Ga3InO6 (Cm): setting the band gap by strain along [010] under uniaxial stress

Calculations with HSE06@PBE, run in GPAW, are used to find the strain along [010] under uniaxial stress at which Ga3InO6 (Cm) has a band gap of 3.251 eV to within 0.006 eV. The crystal structures had been relaxed beforehand with PBE. Runs can be performed only at 0, +0.75, +1.5 and +2.25 %.

The first run, at 0 %, gives 3.297 eV. An extreme setting was tried first and gave too high a value. The remaining options all lie on one side, so +1.5 % comes next: 3.224 eV.

By a linear estimate the target lies at about +0.95 %. The nearest setting is +0.75 %, and it returns 3.254 eV. The result is close enough to the target, and no further runs are needed.